The task is to find the share of Zr replaced by V at which ZrWSi (P-62m) has a density of states near the Fermi level of 0.64 states/eV per atom. A result within 0.02 states/eV per atom counts. We use LAK in VASP. Before these calculations, each structure was relaxed with r2SCAN. Runs are possible at 0, 33.3, 66.7 and 100 %, and at no other setting.

Our starting point is 0 %. There the value is 0.79 states/eV per atom. We started at the extreme setting. The value was too high. So we can only move in one direction, and 33.3 % comes next. It gives 0.64 states/eV per atom. The result lies within the tolerance. The search is over after two runs.